# Locating the thickness of a film with (100) faces at which VO2 (P4_2/mnm) attains a target work function

For VO2 (P4_2/mnm), we seek the thickness of a film with (100) faces that yields a work function of 5.757 eV to within 0.010 eV, by means of r2SCAN calculations in VASP. Runs are available exclusively at 4.5, 6.8, 9.1 and 11.3 Å, and no intermediate settings were examined.

The first calculation, at 11.3 Å, gives 5.980 eV. With the extreme setting yielding an excessive value in the first run, the remaining candidates all lie on a single side. The subsequent calculation at 9.1 Å returns 5.964 eV. The last step moved in the right direction but not far enough, so the next run is at 6.8 Å, further along. It gives 5.956 eV. The last step went the right way but stopped short of the target, so 4.5 Å is tried next, returning 5.751 eV. This value meets the target within the tolerance, and no further calculations are required.

The runs described above are listed below in the order in which they were carried out.

<table>
<tr><th>thickness (Å)</th><th>work function (eV)</th></tr>
<tr><td>11.3</td><td>5.980</td></tr>
<tr><td>9.1</td><td>5.964</td></tr>
<tr><td>6.8</td><td>5.956</td></tr>
<tr><td>4.5</td><td>5.751</td></tr>
</table>